# Adjusting pressure to reach a set maximum atomic spin moment for SrRuO3 (cubic perovskite)

At which pressure does the maximum atomic spin moment of SrRuO3 (cubic perovskite) come to 0.85 μB, within 0.01 μB? This is determined by calculations with PBE in the unnamed plane-wave code. Calculations are restricted to the settings 0, 2.5, 5, 7.5 and 10 GPa.

At 0 GPa, the first calculation yields 0.91 μB. With 5 GPa, the next run gives 0.82 μB. This follows from the first run, which used the outermost setting and returned a value that was too high, so only one side of the range was left to search.

A straight line through the two latest points meets the target near 3.3 GPa, so 2.5 GPa is chosen. Result: 0.85 μB. The search ends at 2.5 GPa, where the value is 0.85 μB. Three runs were needed.